Which of 10 crystals of three elements has a formation energy of -0.322 eV/atom, within 0.030 eV/atom? We compute the formation energy one candidate at a time with PBEsol in VASP 6.6.1.

The mean nearest-neighbour distance of each candidate is known from earlier calculations and listed below.

```
candidate  structure  mean nearest-neighbour distance (Å)
Ge3PbS4           Cm                               2.4414
TaNbW4         F-43m                               2.7789
CuBiO2          R-3m                               1.9479
Al5SbAs4       I-4m2                               2.4891
ZrTiSi2         Pmmm                               2.6961
K2NiO2        I4/mmm                               2.0929
Zn3HgSe4          Cm                               2.4682
SrTiO3        I4/mcm                               2.0880
TiNbS4        Pmn2_1                               2.3896
Na3SbTe4       I-43m                               2.9431
```

Earlier results show that, for crystals of three elements, the formation energy is mostly higher when the mean nearest-neighbour distance is larger. This guides which candidate comes next. We start with Zn3HgSe4, which gives -0.526 eV/atom. Since the value is too low, we pick Al5SbAs4 with its larger mean nearest-neighbour distance (2.4891 Å) and obtain -0.349 eV/atom. This lies close enough to the target of -0.322 eV/atom, which makes this crystal the answer.